# ZrTiSi2 (Pmmm): reaching a target change in volume per atom by varying the pressure

Which pressure gives ZrTiSi2 (Pmmm) a change in volume per atom of −9.46 %? A result within 0.30 % counts as a hit. Runs are made with PBEsol in VASP. Only a fixed set of settings is available. These are 4, 8, 12 and 16 GPa.

At 4 GPa, the first run gives −2.89 %.

The first run used the setting at one end of the range, and its result was too high. Only settings on one side of it are left. The next run uses 12 GPa. It gives −7.63 %.

A linear estimate from the last two runs points to about 15.1 GPa. We take the nearest setting, 16 GPa. The result is −9.58 %.

This result matches −9.46 % within the tolerance. So the search is complete.

The table below lists all runs described above, in the order in which they were made.

```
pressure (GPa)  change in volume (%)
4                              −2.89
12                             −7.63
16                             −9.58
```